Among 10 crystals that contain zinc, one with a band gap of 0.9 eV is wanted. Results within 0.1 eV count as a match. The band gap comes from optB88-vdW calculations in CP2K 2026.2, done for one candidate after another. Earlier calculations provide the formation energy of all candidates. These values are listed below.

| candidate | formation energy (eV/atom) |
|---|---|
| Mg3ZnSi4N8 (P1) | -1.257 |
| Zn3CdTe4 (P3m1) | -0.444 |
| Zn2SiGeAs4 (I-4) | -0.172 |
| Zn4As2Se (P-6m2) | -0.203 |
| ScZnAsSe (R3m) | -0.833 |
| Zn2Cd2SeS3 (Cm) | -0.799 |
| ZnHgPb6Se8 (P2/m) | -0.524 |
| ZnAu2SiSe4 (I-4) | -0.207 |
| ZnGeS2 (P4mm) | -0.312 |
| Zn2Si2C3 (R3m) | 0.467 |

Among crystals that contain zinc, a higher formation energy mostly goes with a smaller band gap. This is known from earlier results. It helps us choose the next candidate. The search begins with ScZnAsSe. Its band gap is 1.2 eV. This is too high. The next choice is Zn2Cd2SeS3, which has a higher formation energy of -0.799 eV/atom. Its result is 0.9 eV. The result lies within the tolerance. This crystal is the answer, found after two runs.